For HgCdSe2 (P3m1), we need the pressure at which its change in volume per atom comes to -7.01 % within 0.30 %. We find it with rev-vdW-DF2 runs in CP2K. Only the settings 1, 2, 3 and 4 GPa are available for runs.

Starting at 2 GPa, the calculation yields -3.98 %.

Too high so far. To find the right direction, a second run at 4 GPa is made, giving -7.21 %.

Since this falls within the tolerance, no further run is needed.